The question was at which strain along [010] under uniaxial stress the mean nearest-neighbour distance of Zn3HgTe4 (Amm2) reached 2.625 Å, within 0.001 Å. We answered it with LDA calculations in CP2K. Runs were possible only at -3, -2, -1 and 0 %.

We started at 0 %. The result was 2.633 Å. Stretching a crystal usually moves its atoms apart. The value so far was too high, so this fixed the side to search. We ran −2 % and obtained 2.625 Å. That fell within the tolerance. No further run was needed.